## A search over the pressure for the density of BN (wurtzite)

This section determines the pressure for which BN (wurtzite) attains a density of 3.552 g/cm³, to within 0.004 g/cm³, using GFN1-xTB calculations in tblite. For this question, the available settings are 0, 2.5, 5, 7.5 and 10 GPa. Runs at any setting in between cannot be made.

Starting at 0 GPa, the calculation returns 3.488 g/cm³. Pressure raises the density, as is known from physics. With the current value too low, this fixes the side on which the next setting lies, and 5 GPa was therefore run. Its result was 3.532 g/cm³. A straight line through the last two results reaches the target at about 7.3 GPa. The nearest available setting is 7.5 GPa, which gives 3.554 g/cm³. This is within the tolerance, and the search ends here after three runs.